The question is which share of Al replaced by In brings the lattice parameter a of Al3GaO6 (Pm) to 5.413 Å, within 0.050 Å. Calculations with PBEsol in VASP answer it. The available settings are limited to 0, 33.3, 66.7 and 100 %.

The first run, at 0 %, gives 5.294 Å.

The first run used the setting at one end of the range, and its value came out too low. That leaves only the settings on one side, so 33.3 % is tried next. It gives 5.540 Å.

Result: no suitable setting. The target, 5.413 Å, is bracketed by 0 % and 33.3 %, which are adjacent among the available settings. Neither is within tolerance. The nearest value, 5.294 Å, comes from 0 %. Interpolating linearly gives about 16 %.